## Picking from crystals with the rock-salt structure that contain antimony the crystal closest to a target density

We look among 11 crystals with the rock-salt structure that contain antimony for one whose density is 12.8 g/cm³, to within 0.2 g/cm³. Each candidate is calculated separately with PBEsol in VASP.

Each candidate with its mean atomic mass, which we already have:

```json
[
  {"candidate": "MnSb", "mean atomic mass (u)": 88},
  {"candidate": "YSb", "mean atomic mass (u)": 105},
  {"candidate": "SbS", "mean atomic mass (u)": 77},
  {"candidate": "WSb", "mean atomic mass (u)": 153},
  {"candidate": "GaSb", "mean atomic mass (u)": 96},
  {"candidate": "PtSb", "mean atomic mass (u)": 158},
  {"candidate": "InSb", "mean atomic mass (u)": 118},
  {"candidate": "TaSb", "mean atomic mass (u)": 151},
  {"candidate": "SnSb", "mean atomic mass (u)": 120},
  {"candidate": "LaSb", "mean atomic mass (u)": 130},
  {"candidate": "SbAs", "mean atomic mass (u)": 98}
]
```

The choice is guided by earlier results for crystals with the rock-salt structure that contain antimony, in which a higher mean atomic mass mostly meant a higher density. We start with SbAs, which gives 6.8 g/cm³. Below target. Next is PtSb, with a higher mean atomic mass of 158 u. Result: 12.9 g/cm³. This is the crystal that was sought, with a value matching 12.8 g/cm³.